Problem: at which biaxial strain in the (0001) plane does the volume per atom of NbWSe2S2 (P3m1) reach 20.22 Å³, to within 0.05 Å³? This is answered by calculations with PBE+D3(BJ) in VASP 6.6.1. The available settings are 0, +1, +2 and +3 %. Runs cannot be performed anywhere else.

Run 1 at 0 %: 19.24 Å³. The value so far is too low. Since stretching a crystal usually gives it more volume, the next setting to try is +2 %, which gives 19.90 Å³. A straight line through the last two runs reaches the target at about +3.0 %. The nearest available setting is +3 %, which gives 20.24 Å³. The result agrees with the target of 20.22 Å³ within the tolerance, so no further runs are needed.